The aim was to find which of 15 crystals that contain zinc had a minimum direct gap of 1.496 eV, within 0.100 eV. The minimum direct gap was calculated for one candidate at a time with PBEsol in GPAW 26.7.0.

The mean atomic mass of each candidate was already known and is listed below.

| candidate | structure | mean atomic mass (u) |
|---|---|---|
| CsKZnSe2 | P-4m2 | 79.1 |
| Zn2BeHg3S6 | Cm | 77.8 |
| NaZnP | P4/nmm | 39.8 |
| ZnSeO3 | Pbca | 38.5 |
| ZnF2 | rutile | 34.5 |
| ZnSnSe2 | P3m1 | 85.5 |
| MgZn5Te3Se3 | P3m1 | 80.9 |
| ZnCd2F6 | Immm | 44.9 |
| MgZnHg2S4 | Pmm2 | 77.4 |
| MgZn4O5 | I-4 | 36.6 |
| Zn3Sb2S2Cl8 | C2/m | 52.5 |
| Zn2Al3InO8 | R-3m | 32.5 |
| ZnBeSe2 | P3m1 | 58.1 |
| Zn2GaCuS4 | I-42m | 49.0 |
| Zn3Pb3Se5S | P3m1 | 103.7 |

For crystals that contain zinc, earlier results indicated that the minimum direct gap was mostly smaller when the mean atomic mass was higher. Candidates were picked on that basis.

The search began with Zn2BeHg3S6, which gave 0.535 eV.

Below target, so the search moved to a lower mean atomic mass: ZnBeSe2 (58.1 u) gave 2.195 eV.

The result lay above the target. The next candidate, MgZnHg2S4, had a higher mean atomic mass (77.4 u) and gave 0.630 eV.

Across three runs, the closest result was 2.195 eV, obtained for ZnBeSe2. The search rule and these results indicated that the wanted crystal should have a mean atomic mass between 58.1 u and 77.4 u. None of the untried candidates fell between these values, so the search ended without a match.